We searched 9 crystals that contain zirconium for a crystal whose density equals 7.991 g/cm³ to within 0.080 g/cm³, calculating one candidate at a time with PBEsol in VASP. The table below lists the mean atomic mass, known in advance for each candidate.

```
candidate              mean atomic mass (u)
ZrHf2GeO8 (P2/m)                      54.07
ZrCd3 (Cu3Au type)                   107.11
ZrTi2WSi4 (I-4m2)                     60.39
Zr2CN (P4/nmm)                        52.12
SrZrO3 (I4/mcm)                       45.37
PbZrO3 (Amm2)                         69.28
ZrRhAs (half-Heusler)                 89.69
Ba3ZrTi2O9 (P4mm)                     49.53
ZrAl2Ru (F-43m)                       61.56
```

For crystals that contain zirconium, previous results indicated that a higher mean atomic mass was mostly accompanied by a higher density. This trend was used to choose the next candidate. A first calculation for ZrAl2Ru yielded a density of 6.520 g/cm³. Since the value fell short of the target, the next candidate had a higher mean atomic mass. This was ZrRhAs (89.69 u), which gave 8.131 g/cm³. As the last result was too high, the search moved to a lower mean atomic mass and took PbZrO3 (69.28 u), giving 7.947 g/cm³. This matched the target of 7.991 g/cm³ within the tolerance, so this crystal was the one being looked for.